I wanted to find the strain along [110] under uniaxial stress at which SnPbTeSe (P4/mmm) has a transverse strain of 0.07 % (tolerance 0.01 %), so I ran VASP 6.6.1 with PBEsol at several settings. I can't choose the setting freely. The runs can be done at -2, -1, +1 and +2 % and at no other values.

The first calculation was at −1 %. It came out at 0.04 %. The last result was too low, and since a crystal that is stretched in one direction usually shrinks across it, −2 % was the sensible next setting. That run gave 0.08 %. Close enough to the target, so I stopped here. Interpolating between the runs, exactly 0.07 % would be reached at about −1.75 %.